# Looking among crystals of space group P-31m that contain oxygen for one with the wanted lattice parameter a

Using SevenNet-0 in SevenNet 0.13.0, the lattice parameter a of 11 crystals of space group P-31m that contain oxygen is calculated one at a time until one comes to 6.08 Å, within 0.05 Å.

Below, each candidate is listed with its mean atomic mass, which was known beforehand.

| candidate | mean atomic mass (u) |
|---|---|
| Au5Pb2O6 | 115.02 |
| SrBi2O6 | 66.84 |
| NiSb2O6 | 44.25 |
| CaSb2O6 | 42.18 |
| Cu5Pb2O6 | 63.70 |
| Ag5Pb2O6 | 80.75 |
| NiP2O6 | 24.07 |
| NiAs2O6 | 33.84 |
| PbAs2O6 | 50.34 |
| Na5Pb2O6 | 48.10 |
| Li6TaNb2O6 | 33.63 |

In earlier results for crystals of space group P-31m that contain oxygen, the ones with a higher mean atomic mass were mostly also the ones with a larger lattice parameter a, and that guided the order of the search.

The first calculation, for NiP2O6, gave 4.50 Å. The result lies below the target. The next candidate was Ag5Pb2O6, with a higher mean atomic mass of 80.75 u, and it gave 6.06 Å. Since that is close enough to 6.08 Å, this crystal is the one the search was meant to find, and the search ends after two runs.